I want the thickness of a film with (10-10) faces at which LiBr (wurtzite) has a minimum direct gap of 5.01 eV, to within 0.03 eV. The runs are PBEsol calculations in ABINIT 10.8.3. The settings available to me are 3.6, 7.2, 10.7 and 14.3 Å, and no others.

The first setting I try is 14.3 Å. Result: 4.85 eV.

With the first run at an end of the range and its value too low, only settings on one side remain. I tried 10.7 Å and got 4.90 eV.

The step went the right way but fell short. At 3.6 Å, further on, I get 5.36 eV.

The target is bracketed by 3.6 Å and 10.7 Å. Next run at 7.2 Å: 5.01 eV.

This is close enough to 5.01 eV, and the search ends.

Table of all runs so far, in the order made:

| thickness (Å) | minimum direct gap (eV) |
|---|---|
| 14.3 | 4.85 |
| 10.7 | 4.90 |
| 3.6 | 5.36 |
| 7.2 | 5.01 |